Among 10 films with (110) faces that contain iridium, we look for a work function of 5.221 eV, give or take 0.030 eV. The candidates are calculated one after another using PBE in VASP.

Earlier work has given us the mean nearest-neighbour distance for all candidates, shown in the following table.

| candidate | crystal structure | film | mean nearest-neighbour distance (Å) |
|---|---|---|---|
| IrTe2(110) | C2/m | 9.3 Å | 2.5838 |
| HfIrSi2(110) | Pmn2_1 | 9.9 Å | 2.4904 |
| Al3NiCuIr(110) | P4mm | 4.2 Å | 2.4959 |
| IrMo(110) | Pmma | 7.1 Å | 2.5943 |
| Co3Ir(110) | Cmc2_1 | 13.1 Å | 2.4862 |
| RhIr(110) | Pmmm | 4.4 Å | 2.6450 |
| NiIr(110) | P4/mmm | 3.8 Å | 2.4968 |
| TaIrSi2(110) | Pmn2_1 | 10.0 Å | 2.4483 |
| AgIrRu2(110) | Pmmm | 8.9 Å | 2.6242 |
| Al3NiRhIr(110) | P4mm | 4.2 Å | 2.5217 |

Earlier results for films with (110) faces that contain iridium show that those with a larger mean nearest-neighbour distance mostly have a larger work function. We use this to guide the choice. The search begins with IrTe2(110), which gives 4.911 eV. That is too low, so the next candidate should have a larger mean nearest-neighbour distance: RhIr(110), with 2.6450 Å. It gives 5.311 eV. A linear estimate from the last two results points to a mean nearest-neighbour distance near 2.6312 Å. Among those left, AgIrRu2(110) is closest with 2.6242 Å, and its result is 4.982 eV. This search ends without a hit. The guiding rule, together with the three runs made, suggests a mean nearest-neighbour distance somewhere from 2.6242 Å to 2.6450 Å, yet every candidate left to try sits outside that range. The nearest value came from RhIr(110), at 5.311 eV.